The aim is to find the pressure at which the density of states near the Fermi level of Rh (fcc) comes to 1.160 states/eV per atom, within 0.006 states/eV per atom. Calculations with r2SCAN in the unnamed code are used for this. Runs may be made at 0, 5, 10 and 15 GPa. No other settings are possible.

At 0 GPa, the first calculation yields 1.241 states/eV per atom. Since the first run was made at an extreme setting and returned a value that was too high, the search can continue in one direction only. The next run used 5 GPa and gave 1.205 states/eV per atom. The last two runs, joined by a straight line, point to about 11.3 GPa. At 10 GPa, the nearest setting available, the result is 1.172 states/eV per atom. Going further in the same direction, to 15 GPa, gives 1.143 states/eV per atom. The settings 10 GPa and 15 GPa are adjacent, and the target, 1.160 states/eV per atom, falls between their results. Neither lies within the tolerance, so the search ends without a match. The nearest result is that of 10 GPa, 1.172 states/eV per atom. Linear interpolation places the target at about 12.1 GPa.